Which of 13 films with (11-20) faces that contain silicon had a work function of 3.3 eV, within 0.1 eV? The work function was calculated for one candidate at a time with PBEsol in GPAW.

The table below shows the mean nearest-neighbour distance for every candidate, taken from earlier calculations.

```
candidate       crystal structure                    film  mean nearest-neighbour distance (Å)
Si2C(11-20)                  P3m1                   4.8 Å                                 1.93
TiNiSi4(11-20)               R-3m                   7.3 Å                                 2.33
BaSi2(11-20)                P-3m1                  10.1 Å                                 2.72
SrSi2(11-20)                 R-3m                   3.9 Å                                 2.53
TaSi2C3(11-20)               P3m1                   8.5 Å                                 1.80
Si3Ge4C(11-20)               P3m1                   5.6 Å                                 2.24
CaAlSi(11-20)               P-6m2                   4.2 Å                                 2.63
HfNiSi4(11-20)               R-3m                   7.3 Å                                 2.34
SiGe2C(11-20)                P3m1                   8.8 Å                                 2.08
Si2Ge3C(11-20)               P3m1                   5.6 Å                                 2.15
CaMgSi4(11-20)                  –  8 Å, Mg at the surface                                 2.62
BaAlSi(11-20)               P-6m2                  10.7 Å                                 2.79
CoCuSi4(11-20)               R-3m                   5.8 Å                                 2.32
```

Earlier results for films with (11-20) faces that contain silicon showed that those with a larger mean nearest-neighbour distance mostly had a smaller work function, and this guided the choice. SiGe2C(11-20) was calculated first. Its work function came to 4.6 eV. Since the value was above the target, CaMgSi4(11-20) was tried next, with a larger mean nearest-neighbour distance of 2.62 Å. The result was 4.7 eV. CaMgSi4(11-20) went against the rule of thumb and moved the result away from the target. Other factors besides the mean nearest-neighbour distance were at work, and the search continued. With the result too high, the next pick was BaAlSi(11-20), whose mean nearest-neighbour distance was larger at 2.79 Å. It gave 3.3 eV. With that result, the search had found its crystal after three runs.